**Search for a target elastic constant C33 among crystals of space group I4/mmm that contain silver**

Target: an elastic constant C33 of 227 GPa (tolerance 10 GPa) among 12 crystals of space group I4/mmm that contain silver. I run MACE-MPA-0 in MACE 0.3.16 on one candidate after another.

From earlier calculations I already have the mean nearest-neighbour distance of each candidate:

\begin{tabular}{lr}
\hline
candidate & mean nearest-neighbour distance (Å) \\
\hline
In4Ag3 & 3.0470 \\
YAgPt2O4 & 2.0519 \\
AgHg4Pd4 & 2.8421 \\
Co3Ag & 2.6181 \\
NaAgSe & 2.6226 \\
Ag2HgO2 & 2.2043 \\
Na5Ag3O4 & 2.2170 \\
AgPt2BiO4 & 2.0661 \\
Ta2Ag3 & 2.8134 \\
AgW4 & 2.7079 \\
NaAgS & 2.4972 \\
NiAgSn & 2.6921 \\
\hline
\end{tabular}

I go by a trend from earlier results for crystals of space group I4/mmm that contain silver: the ones with a larger mean nearest-neighbour distance mostly have a lower elastic constant C33. I start with AgHg4Pd4: 119 GPa. The result is too low. Next is Co3Ag, with a mean nearest-neighbour distance of 2.6181 Å, which is smaller. It gives 229 GPa. This is the crystal I was looking for, and the search ends after two runs.